Tuning the mean nearest-neighbour distance of Ni3Pd (Fm-3m) by pressure

The task is to find the pressure at which the mean nearest-neighbour distance of Ni3Pd (Fm-3m) reaches 2.491 Å, within 0.002 Å. This is determined by calculations with PBE in GPAW 26.7.0. Calculations are available only at the following settings: 0, 2.5, 5 and 7.5 GPa.

Run 1 at 0 GPa gives 2.513 Å.
The last value is too high. Because pressure usually brings the atoms closer together, the search moves to 5 GPa. The result there is 2.492 Å.
This is within the tolerance, and the search ends.